# The band gap of ZrHf2S6 (P-3m1) as a function of shear strain between [11-20] and [1-100]

Calculations with HSE06@PBE in GPAW serve to find the shear strain between [11-20] and [1-100] that brings the band gap of ZrHf2S6 (P-3m1) to 1.62 eV, to within 0.01 eV. Before these calculations, the geometries were relaxed with PBE+D3(BJ). Calculations are available only at 0, +1.5, +3 and +4.5 %, so the answer must be chosen from these settings.

At 0 %, the starting point, the result is 1.69 eV. The value from the first run, made at a limiting setting, exceeds the target. The search therefore continues on the only side left, where +1.5 % gives 1.66 eV.

A linear estimate places the target at about +3.5 %. At +3 %, the nearest available setting, the result is 1.63 eV. The target of 1.62 eV is thereby reached within the tolerance, after three runs in total.